Calculations at the PBE level in GPAW 26.7.0 were used to locate the biaxial strain in the (001) plane at which Rb2PtS2 (Immm) attains a minimum direct gap of 1.56 eV, to within 0.02 eV. Runs can be carried out only at -3, -1.5, 0, +1.5 and +3 %, with no intermediate settings.

A first calculation at 0 % gives a value of 1.77 eV.

As the value exceeds the target and one run alone gives no indication of direction, we tried -3 % next and obtained 1.88 eV.

The value moved away from the target. Going in the opposite direction, to +3 %, gives 1.56 eV.

The value is within the tolerance, which ends the search.